This section looks for a minimum direct gap of 3.3 eV, to within 0.2 eV, among 11 crystals of three elements. The minimum direct gap of each candidate is computed separately with GLLB-SC in GPAW. All calculations start from structures relaxed with r2SCAN. The known mean atomic mass of the candidates is as follows.

| candidate | mean atomic mass (u) |
|---|---|
| Ge4SnTe5 (Cm) | 104.7 |
| TlBiS2 (R-3m) | 119.4 |
| SrCa2As2 (P-3m1) | 63.5 |
| Cd2TeSe (P-4m2) | 107.8 |
| Ga2AsP (P3m1) | 61.3 |
| Al2GaN3 (I4/mmm) | 27.6 |
| K2SiF6 (Fm-3m) | 24.5 |
| TaVO5 (P2/m) | 44.6 |
| Ge2SnN4 (R3m) | 45.7 |
| TiSiO4 (P-3m1) | 23.3 |
| Al2AsP (P3m1) | 40.0 |

Since earlier results for crystals of three elements mostly pair a higher mean atomic mass with a smaller minimum direct gap, the candidates are chosen accordingly.

For the first candidate, Cd2TeSe, the minimum direct gap comes out as 1.1 eV.

This lies below the target. With its lower mean atomic mass of 104.7 u, Ge4SnTe5 is calculated next and gives 0.8 eV.

Against the rule of thumb, the value for Ge4SnTe5 departs from the target. The mean atomic mass is therefore only a partial guide, and the search continues. Being below the target, this calls for a lower mean atomic mass. SrCa2As2, at 63.5 u, gives 3.3 eV.

This crystal satisfies the tolerance and is the one looked for, and the search concludes after three runs.